The aim is to find the biaxial strain in the (001) plane at which the in-plane stress of Al2InAsP2 (I-4m2) reaches −3.581 GPa, within 0.300 GPa. This is determined by calculations with PBEsol in VASP. Only the settings -3, -1.5, +1.5 and +3 % can be used for the runs.

The search was started at +1.5 %, where a value of 1.530 GPa was obtained.

As the result is too high and more stretching needs more tensile stress, the search was moved accordingly. With −3 %, −3.525 GPa was obtained.

This lies within the tolerance, and the search was completed.